Which of 11 crystals that contain vanadium has a net spin moment per atom of 0.16 μB, within 0.02 μB? The net spin moment per atom is computed one candidate at a time with PBE in SIESTA 5.4.2. The density of states near the Fermi level of every candidate is already known from previous calculations:

```
candidate  structure  DOS within 0.2 eV of the Fermi level (states/eV per atom)
TiVO4          I-4m2                                                       0.54
Rb2KVF6        Fm-3m                                                       0.76
RbVO2         P4/mmm                                                       0.90
Zr2HfVN4        P4mm                                                       0.48
VO2         fluorite                                                       0.67
Hf2TiVN4        P2/m                                                       0.40
SrMgVO4         I4mm                                                       0.33
ZrTi3VN5        I4mm                                                       0.51
VWSi4           Amm2                                                       0.66
VCo2Si       Heusler                                                       0.85
LaVSO2        P4/mmm                                                       0.54
```

Going by past results for crystals that contain vanadium, those with a higher density of states near the Fermi level mostly show a larger net spin moment per atom, and the candidate is chosen accordingly.

First candidate ZrTi3VN5, result 0.09 μB. Fell short. Next, TiVO4, whose density of states near the Fermi level is higher at 0.54 states/eV per atom, gives 0.16 μB. So this one matches 0.16 μB, and the search ends here.